## Finding the share of Ce replaced by Hf that gives CeO2 (fluorite) the wanted maximum zone-centre vibration frequency

The aim is to locate the share of Ce replaced by Hf for which CeO2 (fluorite) has a maximum zone-centre vibration frequency of 643.4 cm⁻¹, accurate to 6.0 cm⁻¹, and VASP calculations at the PBEsol level serve this purpose. Only the settings 0, 25, 50, 75 and 100 % are accessible to the calculations, which restricts the comparison to these points.

The first run, at 75 %, gives 677.3 cm⁻¹. Being too high, the value calls for a second run to find the direction, and at 25 % this yields 605.3 cm⁻¹.

The last two results, joined by a straight line, point to a setting of about 51 %. The nearest one, 50 %, gives 640.5 cm⁻¹. This lies within the tolerance, and the search ended there.

For reference, the table below lists every run discussed so far, arranged in the sequence in which it was performed.

| share replaced (%) | max. vibration at Γ (cm⁻¹) |
|---|---|
| 75 | 677.3 |
| 25 | 605.3 |
| 50 | 640.5 |